You want to know what share of Co replaced by Rh brings the bulk modulus of Al2CoRu (P4/mmm) to 188.5 GPa, give or take 0.6 GPa. I find out with PET-OMat-S in UPET. The available runs cover 0, 33.3, 66.7 and 100 %, with nothing in between.

My first run is at 0 %. It gives 180.4 GPa. A value below the target came from the very first run, which used an extreme setting. Only the settings on the opposite side are left, and 66.7 % is tried next, giving 188.4 GPa. This meets the target 188.5 GPa within the tolerance, so no further runs are needed.